Goal: find the pressure at which Na2La2Ti3O10 (I4/mmm) has a density of 5.10 g/cm³, give or take 0.01 g/cm³. Method: PET-OMat-S in UPET 0.3.1. For this check, the available settings are 0, 2, 4 and 8 GPa, so the answer has to come from one of those.

The first calculation, at 0 GPa, gives 4.82 g/cm³.

The value so far is too low. Since pressure raises the density, the next run goes to 4 GPa, which gives 4.97 g/cm³.

The last two runs, joined by a straight line, hit the target at roughly 7.5 GPa. 8 GPa is the nearest setting I can use, and it gives 5.10 g/cm³.

That meets the target of 5.10 g/cm³ within the tolerance. The search is finished.